Calculations with PBE0@PBE in GPAW 26.7.0 are used to find the pressure at which Ga2O3 (Ia-3) has a minimum direct gap of 4.87 eV, to within 0.04 eV. The calculations used crystal structures that had been relaxed beforehand with PBE. At settings other than 0, 5, 10 and 20 GPa, no runs could be done.

At 0 GPa, the first calculation gives 4.63 eV. With the first run at the limit of the range and its value too low, only the settings on the far side were left to try. 5 GPa came next and gave 4.88 eV. This meets the target within the tolerance, which ended the search.